The task was to find which of 9 crystals of space group Cc has a minimum direct gap of 0.51 eV, within 0.07 eV. The minimum direct gap was calculated for one candidate at a time with PBE in GPAW 26.7.0.

The table below records the volume per atom of each candidate, as obtained in earlier calculations.

```
candidate,volume per atom (Å³)
TiSiN2O,14.47
InHgAsS3,26.42
SiSnN2O,15.30
Ga3AsP2,22.15
Li2GeS3,20.89
GaCuAsCl,24.36
AlAgTeSe,28.18
GeTe4C,33.05
AgHgAsS3,23.63
```

Earlier results for crystals of space group Cc showed that those with a larger volume per atom mostly had a smaller minimum direct gap. This trend was used to choose the next candidate.

Li2GeS3 was calculated first. Its minimum direct gap came out at 2.37 eV.

The value was above the target. GeTe4C followed, with a larger volume per atom of 33.05 Å³, and yielded 0.51 eV.

This crystal fulfilled the target, 0.51 eV, and the search ended after two runs.